At which biaxial strain in the (001) plane does GeSnO4 (Cmmm) have a maximum zone-centre phonon frequency without LO shift of 894.99 cm⁻¹? Tolerance 2.00 cm⁻¹. Runs use rigid-ion Morse in LAMMPS 22 Jul 2025. Settings are limited to -0.5, 0, +0.5 and +1 %. Other values cannot be run.

First calculation at −0.5 % gives 929.24 cm⁻¹. The value from the first run was too high. That run was already at an end of the available settings. So the search moves to the one side left. Next is 0 %, with 917.31 cm⁻¹. From a straight line through the last two results: about +0.94 %. Nearest setting, +1 %, gives 894.30 cm⁻¹. This meets the target of 894.99 cm⁻¹. Done after three runs.